# Which share of S replaced by Se gives LiS (P6_3/mmc) the volume per atom we want?

The task is to find the share of S replaced by Se at which LiS (P6_3/mmc) has a volume per atom of 19.643 Å³, within 0.200 Å³. I use r2SCAN in GPAW for the calculations. I can only run the calculations at 0, 25, 50, 75 and 100 %, so the answer must be picked from these settings.

At 50 %, the first result is 18.050 Å³.
Since the result is too low and one run shows no direction, I add a run at 75 %. It gives 18.819 Å³.
The direction is right but the step was not large enough. I continue to 100 % and obtain 19.589 Å³.
That is within the tolerance, which ends the search.